**Matching a target mean nearest-neighbour distance within crystals that contain yttrium**

Using PET-OMat-S+D3(BJ) in UPET 0.3.1, I calculate the mean nearest-neighbour distance of 13 crystals that contain yttrium one at a time until one reaches 2.68 Å within 0.04 Å.

The candidates and their known mean atomic mass are as follows.

```
candidate   structure  mean atomic mass (u)
Y2Mn2O7         Fd-3m                    36
YAgSe2     P2_12_12_1                    89
Y2O3           P6/mmm                    45
Y2Al3B3N8          Pm                    25
LaYSe3           Pnma                    93
YInTe2Cl2          Pc                    88
YF3             P-3m1                    36
YSc2In3N6          Cm                    51
YIn5N6          P-3m1                    62
YSbI6              R3                   122
YVO4         I4_1/amd                    34
YScInN3          Cmmm                    48
YTaO4            P2_1                    56
```

I choose the next candidate using a trend seen earlier for crystals that contain yttrium: where the mean atomic mass is higher, the mean nearest-neighbour distance is mostly larger as well. The search begins with YTaO4. Its mean nearest-neighbour distance is 2.05 Å. Since this falls short, the next candidate should have a higher mean atomic mass. I choose LaYSe3, at 93 u, and get 2.83 Å. A linear estimate from the last two results gives a mean atomic mass of roughly 86 u. The closest remaining candidate is YInTe2Cl2 (88 u), which yields 2.68 Å. With this crystal the search is complete after three runs.